Question: at which biaxial strain in the (0001) plane does the band gap of AlInO3 (R3) reach 2.63 eV, within 0.01 eV? Calculations with PBEsol+D3 in SIESTA answer it. Relaxation of the structures was done earlier, with PBEsol. Runs are available only at -1.5, -1, -0.5 and 0 %.

Run 1 at 0 % gives 2.59 eV. The first run sat at an extreme setting and came out too low. That leaves settings on one side only. −0.5 % is next. It gives 2.63 eV. This meets the target of 2.63 eV. No further runs.